Using the unnamed code at the PBEsol level, we searched for the pressure giving NiAs (NiAs type) a mean nearest-neighbour distance of 2.354 Å, within 0.003 Å. The settings open to us are limited to 0, 5, 10 and 15 GPa.

We started at 10 GPa, which gives 2.372 Å. At this stage the value is too high. Given that pressure usually brings the atoms closer together, the next setting is 15 GPa, at 2.353 Å. That falls within the tolerance, which ends the search after two runs. By interpolation, the value 2.354 Å itself lies at about 14.74 GPa.